## Finding the biaxial strain in the (010) plane that gives Co5Ru3 (Pmm2) a target in-plane stress

The task is to find the biaxial strain in the (010) plane at which Co5Ru3 (Pmm2) has an in-plane stress of 14.5 GPa, within 2.0 GPa. Calculations with LDA in VASP provide the answer. Only the settings -3, -1.5, +1.5 and +3 % are available for runs.

At +3 %, the first calculation yields 17.8 GPa. So far the result is too high. We know that more stretching needs more tensile stress. This tells us which side to search, and the next run uses -1.5 %, which gives -10.8 GPa.

You now know the target lies between -1.5 % and +3 %. A run at +1.5 % gives 9.5 GPa. None of the available settings works. The results for +1.5 % and +3 % enclose the target of 14.5 GPa, and both lie outside the tolerance. Of the two, +3 % comes closest with 17.8 GPa. A linear estimate places the target at about +2.4 %.